The ionisation energy of films with (110) faces that contain germanium and the search for a wanted value

The target is an ionisation energy of 4.31 eV, with a tolerance of 0.02 eV, and the candidates are 8 films with (110) faces that contain germanium. Their ionisation energy is calculated one by one with PBE in VASP. The band gap of each candidate, known from earlier calculations, is listed in the table below.

| candidate | crystal structure | film | band gap (eV) |
|---|---|---|---|
| GePbSe2(110) | P4/mmm | 6.0 Å | 1.00 |
| Ge5Sn(110) | C2/m | 7.9 Å, H-capped | 1.28 |
| SiGe(110) | zinc blende | 4.0 Å, H-capped | 2.16 |
| Ge(110) | diamond | 18.3 Å, H-capped | 0.28 |
| SiGe2Sn(110) | I-42d | 8.3 Å, H-capped | 1.01 |
| ScAuGe(110) | half-Heusler | 4.4 Å | 0.36 |
| ZrGeTe4(110) | Cmc2_1 | 7.7 Å | 0.42 |
| GeSiC2(110) | I-42d | 9.5 Å, H-capped | 2.18 |

Earlier results for films with (110) faces that contain germanium indicate that a larger band gap mostly goes together with a higher ionisation energy. The choice of candidates was based on this.

Starting with SiGe(110), the calculated ionisation energy is 5.04 eV. This is too high, so a crystal with a smaller band gap is tried next: Ge(110), whose band gap is 0.28 eV. It gives 4.31 eV. This crystal therefore meets the target of 4.31 eV, and no further candidates need to be examined.